At which strain along [1-100] under uniaxial stress does the minimum direct gap of MoN2 (P6_3/mmc) reach 1.269 eV, within 0.005 eV? We answer this with PBEsol calculations in VASP 6.6.1. Runs can be carried out at 0, +0.8, +1.6 and +2.4 % but not in between or beyond these settings.

We start at 0 %, which gives 1.305 eV. With the first run already at an end of the range and its value too high, there was just one direction left to go. Moving that way to +1.6 % gave 1.238 eV. A straight line through the last two runs reaches the target at about +0.86 %. The nearest available setting is +0.8 %, which gives 1.271 eV. This meets the tolerance, and the search ends here, having taken three runs in total.